Finding the biaxial strain in the (100) plane that gives TiRuO4 (Cmmm) a target maximum atomic spin moment

At which biaxial strain in the (100) plane does the maximum atomic spin moment of TiRuO4 (Cmmm) reach 0.821 μB, within 0.010 μB? We answer this with PBE calculations in the unnamed plane-wave code. Only the settings -3, -1.5, 0, +1.5 and +3 % can be used.

At -3 %, the first run gives 0.630 μB. The first run used a setting at one end of the range. Its result was too low. Only settings on one side remain, so the next run uses -1.5 %. It gives 0.702 μB. A straight line through the last two runs reaches the target at about +1.0 %. The nearest available setting is +1.5 %. It gives 0.826 μB. This is within the tolerance, so the search ends.